We want the number of layers at which MoTe2 (P6_3/mmc) has a band gap of 1.015 eV, to within 0.010 eV. The runs below use LDA in Quantum ESPRESSO 7.5. The structures used here were first relaxed with rVV10. The tabulated values were then calculated on those fixed structures. Only the settings 1, 2, 3 and 4 layers can be used here, so any value in between has to be judged from these runs.

At 4 layers, the result is 0.733 eV.
We began at the edge of the range of settings, and the value fell short. The search can only continue on the remaining side, and the next candidate is 2 layers, giving 0.899 eV.
We moved toward the target but did not reach it, so we continue to 1 layer. The result is 1.018 eV.
That meets the target within the tolerance, which ends the search after three runs.